# Screening of films with (100) faces for a prescribed net spin moment per atom

This search determines which of 11 films with (100) faces reaches a net spin moment per atom of 0.564 μB within 0.050 μB. The net spin moment per atom is obtained with PBEsol in VASP, for one candidate per run. For each candidate, the density of states near the Fermi level from earlier calculations is as follows.

```
candidate        crystal structure                     film  DOS within 0.2 eV of the Fermi level (states/eV per atom)
Fe2PdPt(100)                I4/mmm                    3.8 Å                                                       0.95
FeCo2Ni2(100)                    –  11 Å, Co at the surface                                                       1.18
CoNiAg4Sn2(100)                  –   9 Å, Co at the surface                                                       0.77
MgCo3O4(100)                  C2/m                    9.5 Å                                                       0.85
CaMnBi2(100)                P4/nmm                    4.5 Å                                                       0.48
Co4Pd3(100)                      –  10 Å, Pd at the surface                                                       1.09
CaCo2P2(100)                I4/mmm                    5.7 Å                                                       0.52
TiVO4(100)                    Cmmm                    9.7 Å                                                       0.35
Ti3Cr2N5(100)                 C2/m                   17.0 Å                                                       0.37
MnCo2WP2(100)               Pmn2_1                    3.5 Å                                                       0.84
Mn2Ga5(100)                 P4/mbm                    4.3 Å                                                       0.68
```

The choice is guided by earlier results for films with (100) faces: in these, the net spin moment per atom is mostly larger where the density of states near the Fermi level is higher.

1. The search begins with Co4Pd3(100), which gives 1.161 μB.
2. Above target. Selecting a lower density of states near the Fermi level: CoNiAg4Sn2(100), density of states near the Fermi level 0.77 states/eV per atom, result 0.151 μB.
3. From a linear estimate, the target corresponds to a density of states near the Fermi level near 0.90 states/eV per atom. Fe2PdPt(100), with 0.95 states/eV per atom, is the nearest remaining choice and gives 1.739 μB.
4. Linear estimate: target at density of states near the Fermi level ≈ 0.82 states/eV per atom. Nearest remaining candidate: MnCo2WP2(100), density of states near the Fermi level 0.84 states/eV per atom. Result: 0.580 μB.

With 0.580 μB, MnCo2WP2(100) fulfils the condition, and the search ends after four runs.